Question: at which biaxial strain in the (001) plane does the volume per atom of Zr3HfIn6Au6 (I-42m) reach 20.362 Å³, within 0.020 Å³? Calculations with PET-OMat-S in UPET answer it. Runs are available only at -2.4, -1.6, -0.8 and 0 %.

First run: -1.6 %, giving 20.262 Å³.

Current value: too low. It is known that stretching a crystal usually gives it more volume. That points to 0 %, which gives 20.466 Å³.

The last two runs, joined by a straight line, point to about -0.82 %. The closest available setting is -0.8 %, which gives 20.365 Å³.

This meets the target of 20.362 Å³. No further runs.